The question now is at which share of Ni replaced by Pd the shear modulus of Ni (fcc) reaches 55.4 GPa, to within 2.0 GPa. I answer it with MEAM calculations in LAMMPS 22 Jul 2025. The runs I have available cover 0, 25, 50, 75 and 100 % and nothing in between.

To start, I take 100 % and get 49.8 GPa. Since the first run sat at the edge of the range and fell short, I can only move in one direction. I take 75 % and obtain 56.3 GPa. The result lies within the tolerance of the target, so I am done after two runs.